Search among crystals that contain barium for a wanted density of states near the Fermi level

One candidate at a time, the density of states near the Fermi level is calculated with revTPSS in VASP 6.6.1 until one of 14 crystals that contain barium gives 0.39 states/eV per atom within 0.02 states/eV per atom. All structures had been relaxed with PBE prior to the calculations. Candidates with their known mean atomic mass:

\begin{tabular}{lrr}
\hline
candidate & structure & mean atomic mass (u) \\
\hline
BaAu4Sb2 & R-3m & 166.96 \\
Ba2NbAsO6 & P4/mmm & 53.85 \\
BaIn4Si3 & P4/mmm & 85.11 \\
Ba2NbBiO6 & P4/mmm & 67.25 \\
BaHfInSi2 & Cmmm & 97.36 \\
BaAu4As2 & R-3m & 153.58 \\
BaHfGeCl & R3m & 105.98 \\
Ba2TaFeO6 & P4/mmm & 60.74 \\
BaHfCCl & R3m & 90.82 \\
BaTaInSi2 & Cmmm & 97.85 \\
Ba2TiTaO6 & P4/mmm & 59.95 \\
BaPd2As2 & I4/mmm & 100.00 \\
BaAlCdSi2 & P3m1 & 66.58 \\
Ba2TiRuO6 & C2/m & 51.96 \\
\hline
\end{tabular}

For crystals that contain barium, mean atomic mass and density of states near the Fermi level have mostly risen together in earlier results: a higher mean atomic mass, a higher density of states near the Fermi level. Candidates are picked accordingly. Starting with BaPd2As2, the density of states near the Fermi level comes out as 0.45 states/eV per atom. Since the value is above the target, BaHfCCl follows, with its lower mean atomic mass of 90.82 u. It gives 0.35 states/eV per atom. From a linear estimate the target lies at a mean atomic mass of about 94.49 u. BaHfInSi2, with 97.36 u, comes nearest of those left and gives 0.40 states/eV per atom. That matches the target within tolerance. The search ends with this crystal.